**Adjusting strain along [11-20] under uniaxial stress to reach a given transverse strain in CoNi2Cu (R3m)**

The strain along [11-20] under uniaxial stress that brings the transverse strain of CoNi2Cu (R3m) to 0.7 % ± 0.1 % is sought, using PBE in VASP. Permitted settings for the runs are -2.4, -1.2, +1.2 and +2.4 %. Intermediate values are not available.

The search begins at +1.2 %, with a result of −0.3 %. A crystal that is stretched in one direction usually shrinks across it. As the value is too low, −1.2 % is the next setting to try. It gives 0.3 %. The last two runs, joined by a straight line, meet the target at roughly −2.8 %. The next run is at −2.4 %: 0.7 %. The target is met within the tolerance, which ends the search.